At which biaxial strain in the plane normal to [001] does C (diamond) have a volume per atom of 5.32 Å³, within 0.02 Å³? To find out, we run PBEsol calculations in the unnamed plane-wave code at several settings. Here the available settings are -3, -0.5, 0 and +1.5 %, and results exist for no others.

Starting at 0 %, the result is 5.61 Å³. As the value we have is too high, we use the fact that stretching a crystal usually gives it more volume to decide where to go next. This points to -3 %, for which the calculation gives 5.32 Å³. That is close enough to the target, and the search is complete after two runs.